To find which of 12 films that contain zinc reaches a surface energy of 0.845 J/m² (within 0.020 J/m²), I ran Stillinger-Weber in LAMMPS on one candidate after another. Here is the mean nearest-neighbour distance for each candidate, taken from earlier calculations:

<table>
<tr><th>candidate</th><th>crystal structure</th><th>film</th><th>mean nearest-neighbour distance (Å)</th></tr>
<tr><td>ZnTe(110)</td><td>zinc blende</td><td>10.7 Å</td><td>2.642</td></tr>
<tr><td>Zn6TeSe3S2(100)</td><td>C2</td><td>17.9 Å</td><td>2.414</td></tr>
<tr><td>Zn2CdSe3(11-20)</td><td>P3m1</td><td>8.1 Å</td><td>2.477</td></tr>
<tr><td>Zn4CdTe4Se(100)</td><td>Imm2</td><td>8.6 Å</td><td>2.587</td></tr>
<tr><td>ZnHg3Te2Se2(010)</td><td>Cm</td><td>10.9 Å</td><td>2.599</td></tr>
<tr><td>Zn2Cd2SeS3(11-20)</td><td>R3m</td><td>10.0 Å</td><td>2.427</td></tr>
<tr><td>ZnCd2S3(100)</td><td>C2</td><td>12.0 Å</td><td>2.419</td></tr>
<tr><td>Zn3Te2S(100)</td><td>I-4m2</td><td>6.3 Å</td><td>2.503</td></tr>
<tr><td>Zn4SeS3(11-20)</td><td>P3m1</td><td>9.6 Å</td><td>2.356</td></tr>
<tr><td>Zn3SeS2(11-20)</td><td>P3m1</td><td>7.7 Å</td><td>2.363</td></tr>
<tr><td>ZnHgTeSe(11-20)</td><td>P3m1</td><td>6.5 Å</td><td>2.551</td></tr>
<tr><td>ZnCd2Hg2S5(010)</td><td>Cm</td><td>8.1 Å</td><td>2.457</td></tr>
</table>

Earlier results for films that contain zinc suggest that the surface energy is mostly lower when the mean nearest-neighbour distance is larger. That guided my choice.

I started with ZnHg3Te2Se2(010), which gives 0.518 J/m².

To bring the value up, Zn2Cd2SeS3(11-20) is chosen for its smaller mean nearest-neighbour distance (2.427 Å). Result: 0.949 J/m².

A straight line through the last two results puts the target at a mean nearest-neighbour distance of about 2.469 Å. Of the candidates left, Zn2CdSe3(11-20) comes nearest with 2.477 Å, and it gives 0.861 J/m².

This crystal is the one I was searching for.